# Finding the thickness of a film with (11-20) faces that gives TaCu (R-3m) a target work function

Target: a work function of 3.74 eV for TaCu (R-3m), within 0.01 eV. I vary the thickness of a film with (11-20) faces and calculate with PBEsol, using Quantum ESPRESSO 7.5. The available settings are 5.5, 6.9, 8.3 and 9.7 Å, and nothing in between.

Starting point 9.7 Å. Result: 3.85 eV.

Since the first run sat at an extreme setting and gave too high a value, only one direction is left to search. The next run used 8.3 Å. It gave 3.81 eV.

Right way, too small a step. I try 6.9 Å, which gives 3.78 eV.

Closer, not there yet. I continue to 5.5 Å and get 3.74 eV.

This is close enough to 3.74 eV. The search ends after four runs.